## Selection of films that contain cadmium with a given band gap

We search 14 films that contain cadmium for a band gap of 1.69 eV, within 0.09 eV, calculating one candidate at a time with PBEsol in GPAW. The following table gives each candidate with its mean nearest-neighbour distance, taken from earlier calculations.

```
candidate,crystal structure,film,mean nearest-neighbour distance (Å)
AlCdAsSe(11-20),R3m,4.1 Å,2.436
CaCdAsBr(11-20),P-6m2,4.8 Å,2.681
Zn2CdHgS4(010),Cm,3.9 Å,2.296
MgCdSe2(11-20),R-3m,5.9 Å,2.687
Cd5Te4Se(010),R3m,9.1 Å,2.709
CdNiGeSn(10-10),–,"7 Å, Ge at the surface",2.490
CdSe(110),rock salt,9.9 Å,2.724
Cd2HgSe2S(100),Imm2,6.4 Å,2.546
CdHg2Te3(010),Imm2,6.9 Å,2.770
CdTe(10-10),wurtzite,15.9 Å,2.768
ZnCdHgTe3(11-20),P3m1,6.7 Å,2.678
NaScCdHg(110),P4mm,7.4 Å,2.945
CdS(110),zinc blende,8.2 Å,2.464
CrCdTe2(010),R3m,6.7 Å,2.661
```

Among films that contain cadmium, a larger mean nearest-neighbour distance has mostly gone with a smaller band gap in earlier results, and the search uses this as a guide. A first calculation for CdTe(10-10) gives 1.11 eV. This is too low, so a crystal with a smaller mean nearest-neighbour distance is next: ZnCdHgTe3(11-20), with a mean nearest-neighbour distance of 2.678 Å. It gives 1.31 eV. From a straight line through the two latest results, the target corresponds to a mean nearest-neighbour distance of roughly 2.507 Å. Among the remaining crystals, CdNiGeSn(10-10) (2.490 Å) is closest. Its result is 0.00 eV. The result for CdNiGeSn(10-10) moved away from the target, against the rule of thumb, so the mean nearest-neighbour distance is not all that counts. The search continues. Being below the target, this calls for a smaller mean nearest-neighbour distance. Zn2CdHgS4(010), at 2.296 Å, gives 2.41 eV. This lies above the target. With its larger mean nearest-neighbour distance of 2.436 Å, AlCdAsSe(11-20) is calculated next and gives 2.25 eV. Above the target, the search moves to a larger mean nearest-neighbour distance and takes CdS(110) (2.464 Å). This gives 1.65 eV. This crystal satisfies the tolerance and is the one looked for, and the search concludes after six runs.